Looking through films that contain potassium for the ionisation energy we are after

Take 11 films that contain potassium. We look for an ionisation energy of 2.05 eV, with a tolerance of 0.20 eV. We calculate one crystal after another with PBE in Quantum ESPRESSO 7.5.

The table below lists the band gap for each candidate. These values come from earlier calculations.

```
candidate       crystal structure                    film  band gap (eV)
RbKGeF6(11-20)               P3m1                   8.8 Å           5.27
K2O(0001)                     P-3                   4.5 Å           0.40
K2PtCl6(111)                Fm-3m                  17.3 Å           1.88
K4I2O(100)                 I4/mmm                  13.4 Å           1.05
K2S3(100)                  Cmc2_1                   3.7 Å           1.76
KAlBrF3(100)                    –  7 Å, Br at the surface           4.43
CsKBr2(11-20)                R-3m                   9.9 Å           3.79
K3GaP2(110)                  C2/c                  14.6 Å           1.15
K4NaCl5(11-20)               R-3m                   8.8 Å           4.34
KBiO3(11-20)                 R-3c                   6.0 Å           0.17
KInTe2(101)                I4/mcm                  11.3 Å           1.28
```

Earlier results give us a hint for films that contain potassium. Those with a larger band gap mostly have a higher ionisation energy as well. We let this guide the choice. The first candidate is K4NaCl5(11-20). Its ionisation energy comes out at 5.92 eV. Too high. We move to K4I2O(100), whose band gap is smaller at 1.05 eV. That gives 2.89 eV. The value is above the target. Next comes a crystal with a smaller band gap: K2O(0001), at 0.40 eV. Its result is 1.67 eV. Here is where the search ends. The results so far, together with the rule we searched by, put the wanted crystal at a band gap between 0.40 eV and 1.05 eV. None of the untried candidates falls in that window. The closest we got was K2O(0001), at 1.67 eV. That took three runs in total.